# Searching films that contain lead for a chosen ionisation energy

We search among 10 films that contain lead for one with an ionisation energy of 6.8 eV within 0.1 eV, computing one candidate after the other with PBEsol in PySCF 2.15.1.

For each candidate, the table gives the band gap known from earlier calculations.

```
candidate,crystal structure,film,band gap (eV)
PbSe(110),–,"9 Å, Pb at the surface",0.972
Pb2TeSe(11-20),R-3m,8.9 Å,0.817
CdPbS2(100),Pmn2_1,5.8 Å,0.734
SnPb5Se6(010),C2/m,12.9 Å,0.517
SiGe2Pb(11-20),R3m,4.2 Å,0.347
SnPbTeS(11-20),R3m,4.3 Å,1.131
PbCl2(110),fluorite,4.9 Å,3.568
PbBr2(100),rutile,7.0 Å,2.984
SnPbSe2(110),–,"9 Å, Sn at the surface",0.833
SiGePbC(11-20),P3m1,3.8 Å,0.778
```

Earlier results on films that contain lead guide the search. In that group, crystals whose band gap is larger mostly have a higher ionisation energy.

1. Pb2TeSe(11-20) comes first. Its ionisation energy is 4.5 eV.
2. The result falls short of the target. Next comes PbCl2(110), whose band gap is larger at 3.568 eV, and it yields 6.8 eV.

The result satisfies the target 6.8 eV, so the search ends here. It takes two runs.